We look for the thickness of a film with (11-20) faces that brings the electron affinity of MgCdTe2 (R3m) to 3.66 eV, within 0.01 eV, using r2SCAN+rVV10 calculations in the unnamed code. The structures come from an earlier relaxation with PBE. We can compute the crystal only at 7, 9.3, 11.6 and 13.9 Å.

We start at 7 Å and obtain 3.51 eV. The search starts at an extreme setting, and the value there is too low. That leaves only one direction to go. Setting 11.6 Å comes next and yields 3.67 eV. That meets the target of 3.66 eV within the tolerance, so no further runs are needed.